Which of the 9 crystals that contain lead reaches an elastic constant C33 of 32.32 GPa, within 5.00 GPa? The candidates are calculated in turn with PET-OMat-S, using UPET. Earlier calculations give the formation energy for each candidate, as shown below.

```
candidate	structure	formation energy (eV/atom)
Al4Pb	R-3m	0.202
GePbC2	P6_3mc	1.050
CdNi6Hg2Pb3	P-6m2	0.075
Pb2SeS	R-3m	-0.556
Si7Ge2Pb	R3m	0.159
Pb4TeSe2S	R3m	-0.515
CaSnPbCl6	P312	-1.686
Li4InAgPb2	R-3m	-0.269
Nb2PbC	P6_3/mmc	-0.305
```

Since earlier results for crystals that contain lead show that a higher formation energy mostly comes with a higher elastic constant C33, the candidates are chosen with this in mind.

The calculation for Li4InAgPb2, the first candidate, yields 69.85 GPa.

The result exceeds the target. The next candidate therefore has a lower formation energy: Pb2SeS (-0.556 eV/atom), which gives 66.81 GPa.

Since the value lies above the target, CaSnPbCl6 follows, with its lower formation energy of -1.686 eV/atom. It yields 32.06 GPa.

This crystal is therefore the one that was sought, and the search ends here.